## Tuning the density of GaCuTe2 (I-42d) by biaxial strain in the (001) plane

The question here is the biaxial strain in the (001) plane at which the density of GaCuTe2 (I-42d) comes to 5.784 g/cm³, within 0.008 g/cm³. It is answered by calculations with PBE in VASP. Calculations can be done at -1.6, -0.8, 0, +0.8 and +1.6 % and at no other setting.

A first calculation at 0 % yields 5.700 g/cm³. It is known that stretching a crystal usually lowers its density. With the current value too low, the search continues at -1.6 %, which yields 5.789 g/cm³.

This is within the tolerance, and the search ends. Between the runs, an interpolation gives about -1.510 % as the setting for exactly 5.784 g/cm³.